For HfTaSiC (R3m), the mean nearest-neighbour distance should reach 2.3560 Å, give or take 0.0007 Å. The setting varied is the biaxial strain in the (0001) plane, and each run uses PBE in GPAW. Runs are available only at the following settings: -1.2, 0, +1.2 and +2.4 %.

A first run at 0 % yields 2.3518 Å. So far the result is too low. It is known that stretching a crystal usually moves its atoms apart, which points the search toward +2.4 %. That run gives 2.3608 Å. From a straight line through the two latest results, the target should be reached at roughly +1.1 %. At +1.2 %, the nearest setting available, the result is 2.3558 Å. The result lies within the tolerance, and the search is finished.